The goal was to identify which of 15 crystals that contain sulfur has a density of 3.14 g/cm³ to within 0.10 g/cm³. For this purpose, the density was calculated with r2SCAN in the unnamed plane-wave code, one candidate after another.

For all candidates, the mean atomic mass is available in advance and is summarized below.

```
candidate          mean atomic mass (u)
Ca2Mg4TeS5 (C2/m)                  38.8
Pb2SeS (P4/mmm)                   131.4
In2FeS4 (spinel)                   59.1
Cu2HgSiS4 (I-42m)                  60.5
ZnAu2SnS4 (I-42m)                  88.3
NbPS (Immm)                        52.0
Ag3TeC3S2N3 (Cm)                   49.4
In2CuAuS4 (I-4)                    77.3
Cd3HgTeS3 (Cm)                     95.2
Zr4Se5S3 (P1)                      71.3
K3PSe2S2 (Fmm2)                    46.3
SrLi2SnS4 (I-42m)                  43.6
Zn5CdS3O3 (P3m1)                   48.6
Ga2In2Te5S (Cm)                   103.9
SiSn3Se7S (P1)                     80.8
```

Since earlier results for crystals that contain sulfur show that a higher density is mostly found where the mean atomic mass is higher, the search was directed accordingly.

For the first candidate, NbPS, we obtain a density of 5.28 g/cm³. The value exceeds the target, and we therefore selected SrLi2SnS4, whose mean atomic mass of 43.6 u is lower. Its calculation gives 3.23 g/cm³. Its value matches the target of 3.14 g/cm³ within the tolerance, so this is the crystal that was sought.